The question here is which biaxial strain in the (0001) plane sets the mean nearest-neighbour distance of WMoN2 (P6_3/mmc) to 2.1888 Å, within 0.0010 Å, and we answer it with PBE calculations in the unnamed plane-wave code. Only the settings -1.5, -0.75, 0, +0.75 and +1.5 % are open to calculation.

A first calculation at 0 % gives 2.1773 Å. The value so far is too low. Since stretching a crystal usually moves its atoms apart, the next run moves to +0.75 %, which gives 2.1831 Å. From a linear estimate through the last two runs, the target lies at about +1.49 %. The closest setting we can use is +1.5 %, which gives 2.1892 Å. This is close enough to the target of 2.1888 Å, which ends the search after three runs.